### Search over biaxial strain in its plane for a given maximum zone-centre phonon frequency without LO shift in Sb2TeSe2 (single layer)

MACE-MPA-0 calculations in MACE are used to find at which biaxial strain in its plane the maximum zone-centre phonon frequency without LO shift of Sb2TeSe2 (single layer) equals 193.4 cm⁻¹, within 0.6 cm⁻¹. Calculations can be carried out only at the following settings: -1.5, 0, +1.5 and +3 %.

The search starts at +3 %, which gives 189.7 cm⁻¹. With the first run at the end of the available range and its result too low, all remaining candidates lie on one side. 0 % is tried next and gives 196.9 cm⁻¹. Using a straight line through the last two runs, the estimate is about +1.5 %. The nearest setting, +1.5 %, yields 193.6 cm⁻¹. This meets the target of 193.4 cm⁻¹ within the tolerance, and no further runs are needed after three runs.